Using PBEsol in VASP 6.6.1, I searched for the biaxial strain in the (001) plane at which the calculated density of Ni2SiGe (P2_1/m) equals 7.13 g/cm³ to within 0.01 g/cm³. Calculations can be carried out only at the following settings: -2, -1, 0, +1 and +2 %.

I started the search at +1 %, which gave 7.19 g/cm³. The value obtained so far was too high. Since stretching a crystal usually lowers its density, I chose +2 % as the next setting, which gave 7.13 g/cm³. With this value inside the tolerance, I stopped the search after two runs in total.